### Tuning the volume per atom of TaNb3Bi4 (Pmm2) by strain along [001] under uniaxial stress

The question is which strain along [001] under uniaxial stress gives TaNb3Bi4 (Pmm2) a volume per atom of 23.464 Å³, allowing 0.020 Å³. It is settled by PBE calculations in VASP. Of all possible settings, only -2, -1, 0, +1 and +2 % are covered by calculations.

The search begins at 0 %, with a result of 23.273 Å³. So far the result is too low, and stretching a crystal usually gives it more volume. The search therefore moves to +1 %, which gives 23.364 Å³.

The last two runs, joined by a straight line, point to roughly +2.1 %. +2 % is the closest setting available and yields 23.452 Å³. That result meets the target of 23.464 Å³ within the tolerance, so no further runs are needed.